Among crystals that contain chromium: which crystal has the minimum direct gap we need

Our candidates are 12 crystals that contain chromium. The goal is a minimum direct gap of 2.809 eV, within 0.090 eV. Each calculation uses PBE in CP2K and covers one crystal. We did not relax the structures with the same method. That step was done with PBEsol.

The mean atomic mass is already known for every candidate. Here it is:

| candidate | structure | mean atomic mass (u) |
|---|---|---|
| Mn3CrAgO8 | C2/m | 34.82 |
| K2CrO4 | Cmcm | 27.74 |
| Mg2CrWO8 | Amm2 | 34.37 |
| CrIn2O6 | P-31m | 41.96 |
| K3LiCr2O8 | P-3m1 | 25.44 |
| Li4CrMoO8 | Amm2 | 21.69 |
| CrWO6 | P2_1 | 41.48 |
| LaCrO3 | R-3c | 47.78 |
| Mg2CrSO8 | Amm2 | 21.72 |
| Cr2MoSi6 | C222 | 40.94 |
| Cr2AgBiO8 | I-4 | 45.74 |
| K3Cr2AgO8 | P-3m1 | 32.65 |

Earlier results for crystals that contain chromium link the two properties the opposite way: a higher mean atomic mass mostly comes with a smaller minimum direct gap. This holds for crystals that contain chromium, and we use it to guide the choice.

We start with Cr2MoSi6. The result is 0.464 eV. The result is too low. We move to a lower mean atomic mass and take Li4CrMoO8 (21.69 u). It gives 2.785 eV. The search is over after two runs: this crystal is the one we were looking for.